Which biaxial strain in the (0001) plane brings the density of MnSnO3 (R3c) to 6.55 g/cm³, give or take 0.02 g/cm³? The calculations below, done with rigid-ion Morse in LAMMPS 22 Jul 2025, settle it. Keep in mind that calculations could only be done for -4.5, -3, -1.5 and 0 %.

A first run at 0 % yields 6.23 g/cm³.

So far the result is too low, and stretching a crystal usually lowers its density. That points to -3 %, and running it gave 6.45 g/cm³.

A straight line through the last two runs reaches the target at about -4.4 %. The nearest available setting is -4.5 %, which gives 6.56 g/cm³.

With that, the target is met within tolerance and no further runs are needed.

All runs in one place, in the order they were done:

| strain (%) | density (g/cm³) |
|---|---|
| 0 | 6.23 |
| -3 | 6.45 |
| -4.5 | 6.56 |